Setting the band gap of Ge (P4_32_12) through the choice of biaxial strain in the (100) plane

We look for the biaxial strain in the (100) plane that brings the band gap of Ge (P4_32_12) to 1.03 eV, to within 0.01 eV, with HSE06 calculations run in VASP 6.6.1. No setting other than -1.5, 0, +1.5 and +3 % can be run.

Starting point: 0 %, giving 1.01 eV.

The result is below the target, and the direction to move is not yet known. A run at +3 % gives 0.71 eV.

Wrong direction. The run at -1.5 %, on the opposite side, gives 1.06 eV.

Between the neighbouring settings -1.5 % and 0 % the result passes 1.03 eV, yet both miss the tolerance. The nearer is 0 % at 1.01 eV, and interpolating between them gives roughly -0.6 %.